# Matching a target density of states near the Fermi level within a set of crystals that contain palladium

The task is to find, among 9 crystals that contain palladium, a crystal with a density of states near the Fermi level of 0.31 states/eV per atom within 0.03 states/eV per atom. We calculate one candidate after another with WC+SOC, using FLEUR. We first relax all structures with PBEsol and then carry out the calculations on them. We already know the mean atomic mass of all candidates, as the following table shows.

```
candidate   structure  mean atomic mass (u)
BaPd5          P6/mmm                   112
PdTe2       CdI2 type                   121
Cu3Pd      Cu3Au type                    74
CoPdSi4        P4/mmm                    46
LiPd          WC type                    57
CaPd5          P6/mmm                    95
SrPd5          P6/mmm                   103
PdSi             Pmmn                    67
NiPd2Si6         Immm                    49
```

For crystals that contain palladium, earlier results link a higher mean atomic mass to a higher density of states near the Fermi level in most cases, and this guides the choice.

The search opens with CaPd5, which gives 0.87 states/eV per atom. Since the last value is too high, the next candidate is CoPdSi4, with a lower mean atomic mass of 46 u. We obtain 0.22 states/eV per atom. The value falls short of the target. We therefore try LiPd, which has a higher mean atomic mass of 57 u, and obtain 0.32 states/eV per atom. The search stops here, after three runs, because this crystal meets the target closely enough.